I look for a minimum direct gap of 1.528 eV, within 0.060 eV, among 9 crystals that contain zinc. Each candidate is calculated separately with PBE in GPAW 26.7.0. I relaxed all crystal structures with LDA before these calculations. The mean atomic mass of each candidate is already known:

| candidate | structure | mean atomic mass (u) |
|---|---|---|
| MgZnO2 | Cmmm | 30 |
| Mg3ZnO4 | P3m1 | 25 |
| ZnHgS2 | P3m1 | 83 |
| ZnCd2Te2Se | Imm2 | 104 |
| Mg3ZnSe4 | P3m1 | 57 |
| K2Zn3TeN2 | P6/mmm | 54 |
| Sc2TiZnO6 | R3 | 30 |
| ZnSnO3 | C2/m | 46 |
| Zn2SeS | P3m1 | 60 |

Among crystals that contain zinc, a higher mean atomic mass has mostly gone with a smaller minimum direct gap in earlier results. This guides my choice. First candidate: Mg3ZnSe4. Result: 2.047 eV. That is above the target. Next is Zn2SeS, with a higher mean atomic mass of 60 u. Result: 1.716 eV. The result is above the target, so the next pick has a higher mean atomic mass. That is ZnHgS2, with 83 u, and it gives 0.377 eV. I made three runs in total and found nothing. Judging by those results and the search rule, the wanted mean atomic mass lies between 60 u and 83 u. I have no untried candidate there. The closest I got was 1.716 eV, for Zn2SeS.